Tuning the transverse speed of sound of LaPb3 (Cu3Au type) by pressure

Which pressure gives LaPb3 (Cu3Au type) a transverse speed of sound of 1.619 km/s, within 0.010 km/s? Runs with PBEsol in VASP 6.6.1 are used to find it. Runs are available only at 0, 2, 4 and 8 GPa.

The first run, at 0 GPa, gives 1.486 km/s. The starting setting was the most extreme one available. Its value fell short of the target. Settings on the far side do not exist, so the search moved the other way. With 4 GPa, the value is 1.646 km/s.

The target lies between the results at 0 GPa and 4 GPa. The next run is at 2 GPa, between them. It gives 1.572 km/s. The settings 2 GPa and 4 GPa are neighbours. The target of 1.619 km/s lies between their results. Neither result is within the tolerance. The closer one is 4 GPa, with 1.646 km/s. A straight line between the two results reaches the target at about 3.3 GPa.